Screening crystals that contain arsenic for a crystal with a given transverse speed of sound

To find a crystal among 17 crystals that contain arsenic whose transverse speed of sound is 2.860 km/s, within 0.040 km/s, we run PBEsol+D3 calculations in SIESTA for one candidate at a time.

The following table gives the volume per atom of the candidates, as found in earlier calculations.

```
candidate	volume per atom (Å³)
AlTlAsP (R3m)	24.737
In3AsP2 (Imm2)	26.299
LiZnAs (half-Heusler)	16.464
Ga3BAs4 (P-43m)	20.120
Al2SbAs (P3m1)	25.981
Ca2AsBr (R-3m)	26.474
Ga3AlAs4 (P-43m)	22.727
MgBe2As2 (P-3m1)	15.339
In3AsP2 (C222_1)	26.290
GaAs (zinc blende)	22.693
Ga3InAs4 (P-43m)	23.957
Sr2Au2AsP (P-6m2)	22.854
InAs (zinc blende)	28.041
Al3AsP2 (Imm2)	21.221
Ca2AsCl (R-3m)	24.994
Al3SbAsP (P3m1)	24.017
CuAsN2 (I-42d)	11.127
```

For crystals that contain arsenic, a larger volume per atom mostly goes with a lower transverse speed of sound, as earlier results show. We use this to choose among the candidates.

A first calculation for Sr2Au2AsP yields a transverse speed of sound of 2.197 km/s. This is too low, so we turn to a crystal with a smaller volume per atom: MgBe2As2, with 15.339 Å³. It gives 3.165 km/s. Following a straight line through the previous two results leads to a volume per atom of about 17.707 Å³, so the next candidate is LiZnAs, at 16.464 Å³. It gives 2.992 km/s. This is too high, so we turn to a crystal with a larger volume per atom: Ga3BAs4, with 20.120 Å³. It gives 3.103 km/s. Here the rule of thumb fails: Ga3BAs4 lies further from the target, which shows that the volume per atom is not the only factor. Being above the target, this points to a larger volume per atom, so we try GaAs at 22.693 Å³. It yields 2.839 km/s. The result agrees with 2.860 km/s within the tolerance, so this is the crystal that was sought.